Which of 9 crystals that contain gallium has a volume per atom of 30.463 Å³, within 0.200 Å³? The volume per atom is calculated for one candidate at a time with PBE+D3(BJ) in GPAW. Below, each candidate is listed with its mean atomic mass, which is known beforehand.

| candidate | mean atomic mass (u) |
|---|---|
| Ga3Se2S (Cm) | 67 |
| Ga2HgS4 (I-4) | 67 |
| GaIn5Se5S (Cm) | 89 |
| GaAlN2 (R3m) | 31 |
| Ga6In2Se5S3 (P3m1) | 71 |
| Ba2GaAuCl8 (P4mm) | 69 |
| GaCuI4 (P2/m) | 107 |
| GaS (zinc blende) | 51 |
| Al2Ga6TeSe7 (P3m1) | 72 |

Among crystals that contain gallium, a higher mean atomic mass has mostly gone with a larger volume per atom in earlier results, and the search uses this as a guide. The calculation for Ga6In2Se5S3, the first candidate, gives 24.586 Å³. The result is below the target. The next candidate, GaIn5Se5S, has a higher mean atomic mass of 89 u and gives 27.860 Å³. A linear estimate places the target at a mean atomic mass of about 103 u. The nearest candidate still available is GaCuI4, with 107 u, and its result is 30.375 Å³. With this result the target is met, and the search among the crystals is complete.